Using MACE-MPA-0 in MACE, I calculate the maximum zone-centre phonon frequency without LO shift of one candidate at a time until one of 15 crystals of three elements reaches 432.8 cm⁻¹, within 20.0 cm⁻¹.

I start from the mean nearest-neighbour distance of each candidate, known from earlier calculations:

| candidate | structure | mean nearest-neighbour distance (Å) |
|---|---|---|
| Hf3MoN2 | Imm2 | 2.160 |
| ZnHgO2 | P3m1 | 2.063 |
| NbCo2Rh | P4/mmm | 2.645 |
| Zr3HfO8 | P2 | 2.062 |
| Ru2AsP | Pmc2_1 | 2.330 |
| HfTi3Se8 | I-42m | 2.530 |
| Mg3B2Se6 | Pnnm | 2.174 |
| V3IrO8 | C2/m | 1.932 |
| ZnCo2Sn | P4/mmm | 2.588 |
| HfNb4N5 | I4/mmm | 2.216 |
| Fe4Co3Pd | P4/mmm | 2.481 |
| Ga4BiSb3 | Pmm2 | 2.695 |
| Li6HgO4 | P4_2/nmc | 1.980 |
| RuMo2N3 | Cmc2_1 | 2.123 |
| Al4Sb3P | P-43m | 2.521 |

I choose the next candidate using a trend from earlier results: in crystals of three elements, a larger mean nearest-neighbour distance mostly comes with a lower maximum zone-centre phonon frequency without LO shift.

For Ga4BiSb3, the first crystal I calculate, the result is 197.3 cm⁻¹. Since the value is too low, I choose a crystal with a smaller mean nearest-neighbour distance, namely Ru2AsP at 2.330 Å. Its result is 419.1 cm⁻¹. This crystal meets the requirement, so no further candidates need to be checked.